Runs in VASP with PBEsol are used to find the share of Si replaced by C at which the density of Si (diamond) comes to 2.58 g/cm³, to within 0.08 g/cm³. No setting other than 0, 25, 50, 75 and 100 % can be run.

At 50 %, the first calculation gives 3.22 g/cm³. That is too high, and one run does not show which way to go. A second run at 0 % gives 2.32 g/cm³.

A straight line through the last two runs reaches the target at about 14 %. The nearest available setting, 25 %, gives 2.74 g/cm³. No available setting reaches 2.58 g/cm³ within the tolerance. The target sits between the neighbouring settings 0 % and 25 %, and a straight line between their results meets it at about 15 %. The nearer of the two is 25 %, which gives 2.74 g/cm³.